# Searching crystals that contain antimony for a target minimum direct gap

This exercise looks for a minimum direct gap of 2.384 eV, within 0.090 eV, among 11 crystals that contain antimony. Candidates are run one after the other with RPBE in VASP. The geometries used here come from earlier relaxations with PBEsol.

Below, the candidates are listed with their known mean atomic mass.

```
candidate,structure,mean atomic mass (u)
Hf2Sb2O7,Fd-3m,65
Al4Ga4Sb3As5,Pm,70
Cs4NaLiSb2Cl12,I4/mmm,62
Si2Sb2O7,Fd-3m,37
Al3Ga2Sb5,C2,83
Na2BiSbTe4,C2/m,111
K2BiSbTe4,C2/m,115
Tl2BiSbTe4,C2/m,156
TaSbO5,I4mm,55
Sn2Sb2O7,Fd-3m,54
BaSrSb4O12,P2/m,50
```

The search is guided by earlier results for crystals that contain antimony: where the mean atomic mass is higher, the minimum direct gap is mostly smaller. The search begins with BaSrSb4O12, which gives 3.271 eV. The result exceeds the target. We pick a crystal with a higher mean atomic mass, Al3Ga2Sb5 at 83 u, and obtain 1.031 eV. Drawing a straight line through the last two results gives a mean atomic mass of about 63 u for the target. Next, then, is Cs4NaLiSb2Cl12 (62 u), with 1.207 eV. The result falls short of the target. We pick a crystal with a lower mean atomic mass, Sn2Sb2O7 at 54 u, and obtain 2.387 eV. With this result the target of 2.384 eV is met, and the search among the crystals is complete.